## Search over strain along [001] under uniaxial stress for a target density of NiPtSi2 (Pmc2_1)

The aim was to find the strain along [001] under uniaxial stress at which the density of NiPtSi2 (Pmc2_1) reached 9.680 g/cm³, within 0.008 g/cm³. This was determined by calculations with PET-OMAD-S in UPET. Runs were possible only at the following settings: -4.5, -3, -1.5 and 0 %.

A first calculation was carried out at 0 % and gave 9.653 g/cm³.

The current value was too low, and because stretching a crystal usually lowers its density, the search turned to the side this implied. At −1.5 % the result was 9.695 g/cm³. The search ended without a setting inside the tolerance. Results at the adjacent settings −1.5 % and 0 % bracketed the target of 9.680 g/cm³, with −1.5 % the closer at 9.695 g/cm³. Interpolating linearly, the target would have been reached at roughly −1.0 %.